# Screening of films that contain magnesium for a target electron affinity

This section searches 12 films that contain magnesium for an electron affinity of 3.946 eV within 0.070 eV, calculating one candidate at a time with PBEsol in the unnamed plane-wave code.

For each candidate, the table below gives the band gap obtained in previous calculations.

```
candidate          crystal structure    film  band gap (eV)
MgCd5SeS5(10-10)                P31m  12.4 Å            1.8
Mg2Zn3CdO6(10-10)               P31m   5.0 Å            1.9
Mg2Zn2SeS3(11-20)               P3m1   9.9 Å            2.4
Li2MgZrO4(100)                 I-4m2   6.3 Å            2.9
Mg4Se3S(11-20)                 P-6m2  11.1 Å            2.2
MgSn2Pb2Se5(100)                Imm2   8.3 Å            0.8
Mg2Zn2HgSe5(100)               I-4m2   6.2 Å            1.4
MgZn2CdS4(11-20)                P3m1   3.9 Å            2.9
Mg6Se5S(010)                    C2/m  17.2 Å            1.1
MgCN2(11-20)                P6_3/mmc   8.1 Å            3.1
Mg5Zn2O7(001)                   C2/m  13.2 Å            2.0
MgCd3Te4(11-20)                  R3m   6.9 Å            1.7
```

In earlier results for films that contain magnesium, the band gap and the electron affinity mostly move in opposite directions, a larger band gap corresponding to a smaller electron affinity. This trend directs the search.

The first candidate is MgCd5SeS5(10-10), whose electron affinity comes out as 4.324 eV.

This is too high, so a crystal with a larger band gap is taken next: Mg4Se3S(11-20), with a band gap of 2.2 eV. It gives 3.187 eV.

A straight line through the two latest results reaches the target at a band gap near 1.9 eV. With 1.9 eV, Mg2Zn3CdO6(10-10) is the nearest remaining candidate and gives 3.953 eV.

This crystal is therefore the one sought, and the search ends.